Crystals that contain barium with a desired transverse speed of sound

Which of 12 crystals that contain barium has a transverse speed of sound of 1.2 km/s, within 0.1 km/s? We calculate the transverse speed of sound one candidate at a time with MACE-MPA-0 in MACE 0.3.16. For guidance, the mean atomic mass of each candidate is listed:

```json
[
  {"candidate": "BaLi2MgAsPO8", "structure": "P3", "mean atomic mass (u)": 29.2},
  {"candidate": "BaSr3Hg2Bi4", "structure": "Cm", "mean atomic mass (u)": 163.7},
  {"candidate": "BaSrTiSnO6", "structure": "Pmmm", "mean atomic mass (u)": 48.8},
  {"candidate": "BaPbO2", "structure": "R-3m", "mean atomic mass (u)": 94.1},
  {"candidate": "BaSrAs4O12", "structure": "P2/m", "mean atomic mass (u)": 39.8},
  {"candidate": "Ba2CdHgO4", "structure": "Pmn2_1", "mean atomic mass (u)": 81.5},
  {"candidate": "Ba2ZrHfO6", "structure": "Fm-3m", "mean atomic mass (u)": 64.0},
  {"candidate": "BaPdSiGe2", "structure": "I4mm", "mean atomic mass (u)": 83.4},
  {"candidate": "Ba2I2O", "structure": "Ibam", "mean atomic mass (u)": 108.9},
  {"candidate": "Ba2HfNbO6", "structure": "R-3m", "mean atomic mass (u)": 64.2},
  {"candidate": "Ba2LuTaO6", "structure": "P4/mmm", "mean atomic mass (u)": 72.7},
  {"candidate": "Ba3CaN2O", "structure": "P4/mmm", "mean atomic mass (u)": 70.9}
]
```

Guided by earlier results, in which crystals that contain barium with a higher mean atomic mass mostly show a lower transverse speed of sound, the search proceeds accordingly.

Ba2LuTaO6 is tried first, with a transverse speed of sound of 3.2 km/s. Too high. A higher mean atomic mass is needed, so BaSr3Hg2Bi4 (mean atomic mass 163.7 u) is calculated, giving 1.1 km/s. This crystal is the one sought, and the search ends.